Adjusting the band gap of RbMgF3 (P6_3/mmc) by biaxial strain in the (0001) plane

At which biaxial strain in the (0001) plane does RbMgF3 (P6_3/mmc) have a band gap of 6.97 eV, within 0.02 eV? Calculations with PBEsol in GPAW provide the answer. Runs exist for -1.2, 0, +1.2 and +2.4 % and for no other settings, so the question has to be answered on this grid.

Our first run is at +1.2 %. It gives 6.72 eV. That is too low, and a single run does not show which way to move, so a second run follows at +2.4 %. It gives 6.59 eV.

From a straight line through the two latest points, the target should lie near -1.1 %. The closest setting available, -1.2 %, yields 6.98 eV. This meets the target. The setting sought is -1.2 %, with 6.98 eV, found after three runs.